Here 16 crystals of space group F-43m that contain copper are checked one at a time for a density of states near the Fermi level of 1.15 states/eV per atom, to within 0.04 states/eV per atom, using PBE in Quantum ESPRESSO.

For reference, the table below gives the volume per atom of the candidates, taken from earlier calculations.

| candidate | volume per atom (Å³) |
|---|---|
| Cu2AgSn | 16.401 |
| NiCu2Ag | 13.158 |
| Cu2AgPb | 17.695 |
| CoCu2Au | 13.459 |
| InCu2Ag | 15.977 |
| CuSO4 | 20.614 |
| Cu2AuBi | 18.464 |
| CoNi2Cu | 11.216 |
| Cu2AuPt | 14.730 |
| AlCdNiCu | 14.438 |
| TiTaCuRu | 15.192 |
| InCu2Au | 16.103 |
| AlCoNiCu | 11.716 |
| AlCuAgRh | 14.519 |
| AlNiCuPt | 13.140 |
| GaNiCuPt | 13.191 |

Among crystals of space group F-43m that contain copper, a larger volume per atom has mostly gone with a lower density of states near the Fermi level in earlier results. That guides the choice here.

First up is AlNiCuPt, with a density of states near the Fermi level of 0.50 states/eV per atom. That is below the target. A crystal with a smaller volume per atom should help, so CoNi2Cu (11.216 Å³) is next, giving 1.14 states/eV per atom. This is the one. No further candidates are needed.